Target: a density of states near the Fermi level of 0.80 states/eV per atom for Mo (bcc), within 0.01 states/eV per atom. Parameter: thickness of a film with (110) faces. Method: optB88-vdW in VASP. The input structures were relaxed with LDA prior to this work. Runs are limited to 6.6, 11, 15.4 and 19.8 Å.

The search starts at 19.8 Å, with a result of 0.78 states/eV per atom. Because the first run was made at an end setting and gave a value below the target, the search can continue on one side only. The next run uses 11 Å and gives 0.84 states/eV per atom.

The target lies between the results at 11 Å and 19.8 Å, so the next run is at 15.4 Å, between them. It gives 0.80 states/eV per atom. This is within the tolerance, and the search ends.

The table below gives the complete sequence of runs.

<table>
<tr><th>thickness (Å)</th><th>DOS within 0.2 eV of the Fermi level (states/eV per atom)</th></tr>
<tr><td>19.8</td><td>0.78</td></tr>
<tr><td>11</td><td>0.84</td></tr>
<tr><td>15.4</td><td>0.80</td></tr>
</table>